### Finding the share of O replaced by Cl that gives NiAuO2 (P-4m2) a chosen lattice parameter a

The question here is at which share of O replaced by Cl the lattice parameter a of NiAuO2 (P-4m2) reaches 2.92 Å, within 0.01 Å. I answered it with PBEsol calculations in VASP 6.6.1. Results can be computed for 0, 6.25, 12.5 and 25 %, but not for any other setting.

The first calculation is at 6.25 %. The result is 2.97 Å.

The result is above the target. With only one run, the direction is not yet known. A second run at 0 % gives 2.92 Å. This value is close enough to 2.92 Å. No further runs are needed.